Control of the lattice parameter a of LuTiSeO6 (P312) by pressure

The target is a lattice parameter a of 5.001 Å ± 0.004 Å for LuTiSeO6 (P312). The required pressure is found from PBE runs in Quantum ESPRESSO. Calculations are available only at 0, 4, 8 and 12 GPa.

The run at 0 GPa returns 5.081 Å. With the value too high, the next step follows from physics: pressure usually shortens the lattice parameters. Hence 8 GPa, giving 5.026 Å. A linear estimate from the last two runs points to about 11.6 GPa. We run the nearest setting, 12 GPa, and obtain 5.003 Å. This is within tolerance, and the search ends.